## Which of the crystals of four elements has the wanted maximum zone-centre phonon frequency without LO shift

Which of 9 crystals of four elements has a maximum zone-centre phonon frequency without LO shift of 852.0 cm⁻¹, within 20.0 cm⁻¹? The maximum zone-centre phonon frequency without LO shift is calculated with LDA in the unnamed code, one candidate at a time.

Below is the volume per atom for each candidate, as found in earlier calculations.

```
candidate,structure,volume per atom (Å³)
BaSrZr2O6,R3m,14.0
Sr2TiNbO6,P4/mmm,12.1
V4FeCuO12,P-1,11.9
Cs2RbTaSe8,I-42m,30.2
Cs2RbTaS8,I-42m,26.5
NbPtSe2S2,P2/m,19.9
ZrSiGe4Sn2,Pm,25.9
CsPbBr2Cl,P4/mmm,37.0
AlGa3SbAs3,Pmm2,23.5
```

For crystals of four elements, earlier results link a larger volume per atom to a lower maximum zone-centre phonon frequency without LO shift in most cases, which helps pick the next candidate. CsPbBr2Cl comes first. Its maximum zone-centre phonon frequency without LO shift is 152.8 cm⁻¹. The result falls short of the target, so a crystal with a smaller volume per atom follows. BaSrZr2O6, with 14.0 Å³, gives 842.3 cm⁻¹. This crystal meets the target of 852.0 cm⁻¹, and the search ends after two runs.